# Electron affinity of Zn2TeSe (P3m1) as a function of thickness of a film with (11-20) faces

Goal: find the thickness of a film with (11-20) faces at which the electron affinity of Zn2TeSe (P3m1) reaches 3.584 eV, within 0.020 eV. Calculations with PBEsol in Quantum ESPRESSO are used to answer this. Runs can be done at 4.1, 6.2, 8.3 and 10.3 Å only.

Starting point 4.1 Å yields 3.059 eV.

Undershoot on run one, taken at the limit of the settings. Moving inward to 8.3 Å, the value is 3.579 eV.

Close enough to 3.584 eV. Done after two runs.